We look for the pressure at which MnBi (NiAs type) has a volume per atom of 21.310 Å³, within 0.080 Å³. The runs use revTPSS in VASP. The search is limited to 0, 1.5, 3, 4.5 and 6 GPa. Runs at other settings are not possible.

A first calculation at 0 GPa returns 22.182 Å³.

The value so far is too high. Since pressure lowers the volume per atom, the next setting is 1.5 GPa. It gives 21.694 Å³.

From the last two runs, a straight line hits the target at roughly 2.7 GPa. At 3 GPa, the closest setting, the result is 21.259 Å³.

This lies within the tolerance of the target. The search took three runs.